**Screening crystals of space group I-4 that contain selenium by density**

We are looking for a crystal among 15 crystals of space group I-4 that contain selenium whose density is 6.113 g/cm³, give or take 0.100 g/cm³. Each candidate is calculated separately with r2SCAN in VASP. We already know the mean atomic mass of all candidates. Here it is:

```
candidate    mean atomic mass (u)
CuAgHgSiSe4                 89.50
ZnCuAgSnSe4                 83.92
LiCdAgSiSe4                 71.40
ZnAlGaSe4                   68.28
InTlCu2Se4                  95.27
CdCuAgSiSe4                 78.47
Cd4TeSeS2                   90.04
AlAu2BSe4                   93.45
AlCdCuHgSe4                 89.93
InAu2BSe4                  104.43
MgCu2GeSe4                  67.49
In2CdSe4                    93.99
LiGa2CuSe4                  65.73
Ga2CdSe4                    81.11
Al2CdSe4                    68.89
```

We can use a trend from earlier results here. For crystals of space group I-4 that contain selenium, those with a higher mean atomic mass mostly also have a higher density.

We start with Al2CdSe4, which gives 4.392 g/cm³.

Since the result is too low, the next candidate should have a higher mean atomic mass. We take AlAu2BSe4 (93.45 u) and get 7.221 g/cm³.

Drawing a straight line through the last two points, we expect the target near a mean atomic mass of 83.83 u. We pick ZnCuAgSnSe4 (83.92 u), the nearest remaining, and get 5.648 g/cm³.

From a straight line through the last two results, the target should sit at a mean atomic mass of about 86.74 u. CuAgHgSiSe4, with 89.50 u, is the nearest remaining candidate and gives 6.165 g/cm³.

Its value is close enough to 6.113 g/cm³, which makes it the crystal we wanted. The search took four runs.